### Search among crystals of space group Ccce for a target volume per atom

Candidates: 12 crystals of space group Ccce. Wanted: a volume per atom of 14.818 Å³, allowing 0.500 Å³. Each is calculated in turn with PET-OMAD-S in UPET. The mean atomic mass of each candidate is already known:

| candidate | mean atomic mass (u) |
|---|---|
| La2WO6 | 61.96 |
| PdSi4 | 43.75 |
| CuSi4 | 35.18 |
| Al4Cu | 34.29 |
| AgSn4 | 116.54 |
| PdSn4 | 116.25 |
| PtPb4 | 204.78 |
| In4Au | 131.25 |
| PtSi4 | 61.48 |
| IrSn4 | 133.41 |
| ZnPb4 | 178.84 |
| AuBi4 | 206.58 |

Within crystals of space group Ccce, earlier results suggest that a higher mean atomic mass mostly means a larger volume per atom. Candidates picked with that in mind.

Started with PdSn4. Its volume per atom comes out at 23.474 Å³. Since the last result is too high, tried CuSi4 (a lower mean atomic mass, 35.18 u) and got 14.305 Å³. A straight line through the last two results puts the target at a mean atomic mass of about 39.72 u. Nearest of those left is PdSi4, at 43.75 u, and it gives 15.042 Å³. This is the crystal sought (target 14.818 Å³). Search stopped after three runs.